# Screening crystals of space group R3m for a wanted value of the formation energy

Out of 10 crystals of space group R3m we seek one whose formation energy is 0.21 eV/atom to within 0.05 eV/atom, computing the formation energy for one candidate at a time with PBEsol in the unnamed code. Earlier calculations give the volume per atom for every candidate, as the following table shows.

<table>
<tr><th>candidate</th><th>volume per atom (Å³)</th></tr>
<tr><td>Ta3AlCo8</td><td>12.003</td></tr>
<tr><td>LiTiO2</td><td>9.137</td></tr>
<tr><td>Hf2CN</td><td>14.918</td></tr>
<tr><td>InAuTe2</td><td>32.715</td></tr>
<tr><td>Hg5Se4S</td><td>28.130</td></tr>
<tr><td>GaN</td><td>11.374</td></tr>
<tr><td>Ga5As2P2N</td><td>19.295</td></tr>
<tr><td>Si3Ge4C</td><td>18.829</td></tr>
<tr><td>Si3GeSn4</td><td>27.188</td></tr>
<tr><td>Ge5Pb3</td><td>27.847</td></tr>
</table>

For crystals of space group R3m, earlier results suggest that the volume per atom and the formation energy mostly rise together. Candidates with a larger volume per atom are therefore expected to have a higher formation energy.

Hf2CN is calculated first, and its formation energy is -0.97 eV/atom.

Because the last result falls short of the target, Si3GeSn4 is taken next for its larger volume per atom of 27.188 Å³. Its result is 0.18 eV/atom.

This crystal is the one that was looked for, so the search ends here.